What biaxial strain in the (100) plane gives In6Sb3As2P (Cm) a strain normal to the plane of −0.4 %, within 0.1 %? PBE calculations in GPAW 26.7.0 provide the answer. The choice is limited to -1, -0.5, +0.5 and +1 %, since runs are possible only there.

At −1 %, the first run gives 0.8 %. The value so far is too high. Since a crystal that is stretched in a plane usually gets thinner across it, the next setting is −0.5 %, which gives 0.4 %. The last two runs, joined by a straight line, point to about +0.50 %. At +0.5 %, the nearest available setting, the value is −0.3 %. At +0.5 %, with −0.3 %, the target of −0.4 % is met after three runs.